The question here is at which pressure the density of states near the Fermi level of Mn3AlC (Pm-3m) reaches 0.80 states/eV per atom, within 0.01 states/eV per atom. We answer it with RPBE calculations in VASP. The available settings are limited to 0, 2.5, 5 and 10 GPa.

Starting at 0 GPa, the result is 0.84 states/eV per atom. The value from the first run, made at one end of the range of settings, is too high. The remaining candidates all lie on one side of it. Taking 5 GPa next, we get 0.77 states/eV per atom.

A linear estimate from the last two runs points to about 2.9 GPa. The nearest setting we can use is 2.5 GPa, and it gives 0.80 states/eV per atom. That is within the tolerance, so the search ends here.